At which pressure does the lattice parameter c of Cu3Ir (Cmmm) come to 8.3985 Å? The tolerance is 0.0100 Å. To answer this, I ran r2SCAN calculations in VASP 6.6.1. Results can be computed for 0, 4, 8 and 12 GPa, but not for any other setting.

I started at 0 GPa. This gives 8.5672 Å. So far the result is too high. Since pressure usually shortens the lattice parameters, the next setting should be 4 GPa. The run with 4 GPa gives 8.4916 Å. Following a straight line through the last two points, the target lies near 8.9 GPa. The next run is therefore at 8 GPa. It gives 8.4250 Å. The value moved toward the target, but it did not reach it. So I went further, to 12 GPa. The result is 8.3650 Å. The settings 8 GPa and 12 GPa are neighbours. The target of 8.3985 Å lies between their results. Neither result is within the tolerance. The closest one is 8 GPa, with 8.4250 Å. A straight line between the two results reaches the target at about 9.8 GPa.